The mean nearest-neighbour distance of K2HF (P4/mmm) as a function of biaxial strain in the (110) plane

The target is a mean nearest-neighbour distance of 2.688 Å for K2HF (P4/mmm), within 0.001 Å. We calculate with PBEsol in the unnamed plane-wave code to locate the biaxial strain in the (110) plane that gives it. Runs are available at 0, +1, +2 and +3 % and at no other setting.

The search begins at 0 %, which gives 2.704 Å. With the first run at an end setting already too high, the search continues in the one direction left open. It tries +1 % and obtains 2.700 Å. Still short of the target, we push on in the same direction to +3 %, which gives 2.678 Å. A straight line through the two latest points meets the target near +2.1 %. At +2 %, the closest available setting, we obtain 2.689 Å. The value is close enough to the target, so the search concludes after four runs.